# Which strain along [100] under uniaxial stress gives GaIn3AsN3 (Pm) the volume per atom we want?

I want the volume per atom of GaIn3AsN3 (Pm) to come to 16.866 Å³, within 0.010 Å³, and I search for the strain along [100] under uniaxial stress that achieves this with PET-MAD-S 1.6 calculations in UPET. I can only run the calculations at -3.6, -2.4, -1.2 and 0 %, so the answer must be picked from these settings.

I start at -1.2 % and get 16.997 Å³. The current result is too high. I use the fact that stretching a crystal usually gives it more volume to choose the side, and run -2.4 %. The result is 16.930 Å³. A straight line through the last two runs reaches the target at about -3.5 %. The nearest setting available is -3.6 %, and it gives 16.867 Å³. At -3.6 % I get 16.867 Å³, which meets the target of 16.866 Å³. The search took three runs.